Among 12 crystals of space group Cm that contain carbon, I looked for one with a bulk modulus of 274 GPa to within 9 GPa, running SevenNet-0 in SevenNet 0.13.0 on one candidate after the other. Earlier calculations give the formation energy for every candidate, listed below.

<table>
<tr><th>candidate</th><th>formation energy (eV/atom)</th></tr>
<tr><td>Sc3MnBC3</td><td>-0.536</td></tr>
<tr><td>HfTa5Si3C3</td><td>-0.549</td></tr>
<tr><td>TiMoCN</td><td>-0.553</td></tr>
<tr><td>TiSiC2</td><td>-0.237</td></tr>
<tr><td>TaW2CN2</td><td>-0.375</td></tr>
<tr><td>Si5Ge3SnC3</td><td>0.197</td></tr>
<tr><td>Si5C7</td><td>0.458</td></tr>
<tr><td>Si7Ge4C</td><td>0.163</td></tr>
<tr><td>Si5Ge3PbC3</td><td>0.233</td></tr>
<tr><td>CuAg2SeC3S2N3</td><td>0.178</td></tr>
<tr><td>ZrHf4W3C8</td><td>-0.623</td></tr>
<tr><td>TaNb2C3</td><td>-0.475</td></tr>
</table>

For crystals of space group Cm that contain carbon, earlier results link a higher formation energy to a lower bulk modulus in most cases. This is used to pick the next candidate.

First up is Si5Ge3PbC3. Its bulk modulus comes out at 90 GPa. That is too low, so the next pick has a lower formation energy: Sc3MnBC3, with -0.536 eV/atom. It gives 128 GPa. Since the value falls short, a candidate with a lower formation energy comes next. That is ZrHf4W3C8 (-0.623 eV/atom), which gives 270 GPa. That is within the tolerance, so this crystal is the one being looked for.